## Share of P replaced by As needed for a chosen lattice parameter b in SiP (single layer)

For SiP (single layer), we look for the share of P replaced by As that brings the lattice parameter b to 20.593 Å, to within 0.040 Å, using PET-OMAD-S calculations in UPET. The available settings are limited to 0, 33.3, 66.7, 83.3 and 100 %.

The first run, at 83.3 %, gives 20.993 Å. Since the result is above the target and one run cannot show the way, the next run is at 33.3 %. It comes out at 20.610 Å. Close enough to 20.593 Å, so no further runs are needed.